To identify the shear strain between [100] and [010] giving a band gap of 1.102 eV (tolerance 0.004 eV) for YSc2InN4 (P2/m), we performed r2SCAN+D3(BJ) calculations in the unnamed code at several settings. Runs are available at 0, +1.5, +3 and +4.5 % and at no other settings.

At 0 %, the calculated value is 1.186 eV. Since the first run was made at an extreme setting and the value obtained was too high, the remaining settings all lie on one side. Of these, +1.5 % is the next, and it gives 1.174 eV. The last step went in the right direction but not far enough, so the next run was made further on, at +4.5 %. It gives 1.105 eV. With the target of 1.102 eV now matched within the tolerance, the search ends after three runs.